Goal: find the biaxial strain in its plane at which the electron affinity of HfSn2S6 (single layer) is 5.86 eV, give or take 0.01 eV. The calculations are done with PBEsol in GPAW. These calculations start from structures that had already been relaxed with r2SCAN. Only a fixed set of settings is available for runs, namely 0, +1.2, +2.4 and +4.8 %.

Starting at 0 %, we get 5.69 eV. With the first run at one end of the range and its value too low, the remaining choices all lie on one side. Running +2.4 % gives 5.79 eV.

The last two runs, joined by a straight line, point to about +4.1 %. So we take +4.8 %, the closest available setting, which gives 5.86 eV. This is close enough to the target of 5.86 eV, which ends the search after three runs.